# Selecting among crystals that contain vanadium by density of states near the Fermi level

The task is to find, among 9 crystals that contain vanadium, a crystal with a density of states near the Fermi level of 0.55 states/eV per atom. The tolerance is 0.03 states/eV per atom. The calculations use optB86b-vdW in VASP 6.6.1, one candidate at a time. The crystal structures had been relaxed beforehand with a different method, PBEsol. We know the mean atomic mass of each candidate in advance. The table shows these values.

| candidate | mean atomic mass (u) |
|---|---|
| V6GePb (P-6m2) | 73.19 |
| TaVSe5 (I4mm) | 89.54 |
| LaVO3 (cubic perovskite) | 47.57 |
| ZrVCo4Si4 (C2/m) | 49.02 |
| VAs2 (P6_222) | 66.93 |
| VSi2 (P6_222) | 35.70 |
| ZrV2 (cubic Laves) | 64.37 |
| Ti2VCN2 (Imm2) | 31.12 |
| VNiSi (half-Heusler) | 45.91 |

Earlier results for crystals that contain vanadium help here. In them, mean atomic mass and density of states near the Fermi level mostly increase together. The choice of candidate follows from this.

The first crystal tried is ZrV2. The result is 1.84 states/eV per atom.

Since the result is too high, the next candidate has a lower mean atomic mass. It is Ti2VCN2, whose mean atomic mass is 31.12 u. The calculation gives 0.46 states/eV per atom.

A linear estimate from the last two results points to a mean atomic mass of about 33.29 u. The closest remaining candidate is VSi2, with 35.70 u. Its result is 0.56 states/eV per atom.

The result lies within the tolerance. So this is the crystal sought.